Which shear strain between [1-100] and [0001] brings the minimum direct gap of LaYAl2O6 (R32) to 3.943 eV? We accept results within 0.030 eV. Each run is done with VASP 6.6.1 at the PBE level. Runs are only possible at 0, +1.8, +3.6 and +5.4 %.

We start at +5.4 %. The result is 3.895 eV.

Run one sat at the edge of the available settings. The value it gave was too low. So the search can only move one way from here. Next up is +3.6 %, which gives 4.022 eV. The target of 3.943 eV lies between the results for +3.6 % and +5.4 %. These two settings are neighbours. Neither result falls within the tolerance. The nearest is +5.4 %, at 3.895 eV. A linear estimate puts the matching setting at about +4.7 %.